This search goes through 10 crystals that contain indium to find one with a mean nearest-neighbour distance of 3.014 Å, within 0.030 Å. The mean nearest-neighbour distance is calculated for one candidate at a time, using LDA in SIESTA.

We already have the mean atomic mass for each candidate, so we list it here:

| candidate | structure | mean atomic mass (u) |
|---|---|---|
| InAlN2 | R-3m | 42.5 |
| Ga2InAs3 | Cm | 79.8 |
| LiIn3P2Te2 | P-4m2 | 83.6 |
| AlIn4Sb2As3 | R3m | 95.5 |
| InBSbN | R3m | 65.3 |
| Ga2InN3 | P-3m1 | 49.4 |
| In2Ni2Au | P3m1 | 108.8 |
| RbInTe2 | I4/mcm | 113.9 |
| Zn3AlInO6 | R3m | 39.4 |
| Y3Sc3InN7 | R3m | 43.9 |

Earlier results for crystals that contain indium show that those with a higher mean atomic mass mostly have a larger mean nearest-neighbour distance. We use that to pick the next candidate.

The first candidate, Ga2InAs3, gives 2.473 Å. That is too low. The next candidate, RbInTe2, has a higher mean atomic mass (113.9 u) and gives 3.025 Å. The result falls inside the tolerance, so this crystal is the one we were after.